Which of these 14 crystals of space group I-42m has a band gap of 0.548 eV, within 0.100 eV? We find out by running PBEsol in SIESTA 5.4.2 on one candidate at a time. Here is the mean nearest-neighbour distance for each candidate, taken from earlier calculations.

| candidate | mean nearest-neighbour distance (Å) |
|---|---|
| GeSn3O8 | 1.9667 |
| Ga4CN2O | 1.9599 |
| YAl2BiO6 | 1.9949 |
| Zr2HfGeO8 | 1.9562 |
| Cs3NbO8 | 1.8932 |
| GaIn3Te4 | 2.8963 |
| Al4GeSb2Se | 2.5387 |
| Rb3NbO8 | 1.8611 |
| SrCaPb2S6 | 2.5853 |
| Hf3SnS8 | 2.4870 |
| CdAu2SnTe4 | 2.7433 |
| InCd2CuS4 | 2.3819 |
| GaAg2BiS4 | 2.4139 |
| KHf2BiO6 | 2.1783 |

For crystals of space group I-42m, earlier results tell us something useful: when the mean nearest-neighbour distance is larger, the band gap is mostly smaller. So we let the mean nearest-neighbour distance steer the search.

First up is Zr2HfGeO8. It comes out at 3.990 eV. That lands too high. We choose GaIn3Te4, which has a larger mean nearest-neighbour distance of 2.8963 Å, and get 0.000 eV. Fitting a straight line to the last two results, we land at a mean nearest-neighbour distance of roughly 2.7672 Å. Among those left, CdAu2SnTe4 is closest with 2.7433 Å, and it gives 0.000 eV. Since we're below the target, we try SrCaPb2S6, with its smaller mean nearest-neighbour distance of 2.5853 Å. It gives 0.000 eV. That is too low, so we pick a crystal with a smaller mean nearest-neighbour distance: GaAg2BiS4, at 2.4139 Å, which gives 0.545 eV. This crystal meets 0.548 eV, and we need to look no further.